We look for a crystal among 12 point defects in crystals that contain sulfur whose substitution energy is 2.5 eV, to within 0.2 eV. Each candidate is calculated in turn with r2SCAN+D3(BJ), using GPAW 26.7.0.

The table below gives the change in volume per atom of the candidates, as obtained in earlier calculations.

\begin{tabular}{lrrr}
\hline
candidate & crystal structure & defect & change in volume (\%) \\
\hline
ZrTiSeS3 & P3m1 & I-doped, cell of 24 atoms & 2.42 \\
TaWSeS3 & P3m1 & Sb-doped, cell of 24 atoms & 1.48 \\
Mo2TeS3 & P3m1 & Nb-doped, cell of 24 atoms & 0.33 \\
TaMoS4 & P-6m2 & I-doped, cell of 24 atoms & 1.98 \\
TaWSe2S2 & P-6m2 & Bi-doped, cell of 24 atoms & 1.50 \\
WS2 & P6\_3/mmc & La-doped, cell of 24 atoms & 6.67 \\
Sn2SeS3 & P3m1 & P-doped, cell of 24 atoms & -0.66 \\
TaMoSe2S2 & P-6m2 & P-doped, cell of 24 atoms & 0.15 \\
Hf2Se3S & P3m1 & Bi-doped, cell of 24 atoms & 2.63 \\
Mo2TeSeS2 & P3m1 & I-doped, cell of 24 atoms & 0.03 \\
PtSnSe2S2 & P3m1 & Nb-doped, cell of 24 atoms & -0.76 \\
Mo2TeSe2S & P3m1 & P-doped, cell of 36 atoms & -1.36 \\
\hline
\end{tabular}

Since earlier results for point defects in crystals that contain sulfur show that a larger change in volume per atom mostly goes with a higher substitution energy, the change in volume per atom serves as a guide in this search.

The first candidate is Bi-doped Hf2Se3S, and its substitution energy comes out as 3.7 eV.

That is above the target, so we choose Bi-doped TaWSe2S2, whose change in volume per atom of 1.50 % is smaller. It gives 2.4 eV.

This is the crystal that was looked for, so the search ends here.